The search concerned Al2AsP (Cm): at which share of Al replaced by Cd would its maximum gap near the Fermi level be 0.8 eV, within 0.1 eV? It was carried out with rev-vdW-DF2 in CP2K. The crystal structures had been relaxed beforehand with r2SCAN. No settings other than 0, 5.56, 8.33 and 16.67 % could be used for the runs.

The first run, at 5.56 %, gave 1.3 eV. As the result lay above the target and the direction was not yet known, a second run was made at 16.67 %. This gave 0.9 eV. It fell within the tolerance, so the search stopped at this point.